## A target Fermi velocity among crystals of two elements

The aim is a Fermi velocity of 2.6 ×10⁵ m/s, within 0.2 ×10⁵ m/s, among 12 crystals of two elements. Each candidate gets its own rMS-RPBEl calculation in VASP 6.6.1. Volumes per atom for each candidate, from earlier calculations:

```
candidate           volume per atom (Å³)
TiSi2 (I4/mmm)                    14.249
TaCo3 (Cu3Au type)                11.677
NbSe (NiAs type)                  17.565
Ag3Pt (I4/mmm)                    16.513
PtRu (WC type)                    14.254
FeNi3 (Cu3Au type)                10.842
YAs (CsCl type)                   23.008
CdTe (rock salt)                  28.142
GdZn (CsCl type)                  23.158
NbTe (NiAs type)                  21.101
TiSi (CsCl type)                  15.096
GeSn2 (fluorite)                  27.475
```

Among crystals of two elements, a larger volume per atom has mostly gone with a higher Fermi velocity in earlier results, so the choice is made with that in mind.

Starting with YAs, the result is 3.9 ×10⁵ m/s. Above target, so the next pick is NbTe, whose volume per atom, 21.101 Å³, is smaller. Result: 4.7 ×10⁵ m/s. This goes the wrong way, with NbTe further from the target than the previous candidate. More than volume per atom matters here, and the search carries on. With the value too high, TiSi comes next for its smaller volume per atom of 15.096 Å³, and it gives 2.6 ×10⁵ m/s. Found it. This crystal meets the tolerance after three runs.